We search 9 crystals that contain iron for one with a mean nearest-neighbour distance of 2.57 Å, within 0.02 Å, and calculate the mean nearest-neighbour distance with PET-OMat-S in UPET for one candidate at a time.

The table below lists the mean atomic mass of each candidate, which is already known.

\begin{tabular}{lr}
\hline
candidate & mean atomic mass (u) \\
\hline
NbFePb2O6 (P4/mmm) & 66 \\
ScTaFeCo (P4mm) & 85 \\
Fe3CoNi2P3 (Amm2) & 49 \\
YTiFe4 (F-43m) & 60 \\
FePt9 (P-6m2) & 181 \\
Mg6CdFeO8 (P4/mmm) & 28 \\
LaLuFe4 (F-43m) & 90 \\
Fe2CoPd (Pmma) & 69 \\
FeNi6Pt (Fm-3m) & 75 \\
\hline
\end{tabular}

Among crystals that contain iron, a higher mean atomic mass mostly goes with a larger mean nearest-neighbour distance, according to earlier results. The search uses this to pick candidates.

Our first calculation, for Mg6CdFeO8, yields a mean nearest-neighbour distance of 2.13 Å.

We are below the target and move to a higher mean atomic mass: LaLuFe4, at 90 u, yields 2.73 Å.

A linear estimate from the last two results suggests a mean atomic mass of roughly 73 u. The closest remaining candidate is FeNi6Pt, with 75 u, whose calculation yielded 2.54 Å.

The last value lies below the target, so the next candidate needs a higher mean atomic mass. We choose ScTaFeCo (85 u), which gives 2.64 Å.

This report ends the search with no match. The results and the search rule narrow the mean atomic mass of the wanted crystal to a range from 75 u to 85 u. The candidates we have not yet tried all lie outside that range. Of the results we have, FeNi6Pt's 2.54 Å comes closest.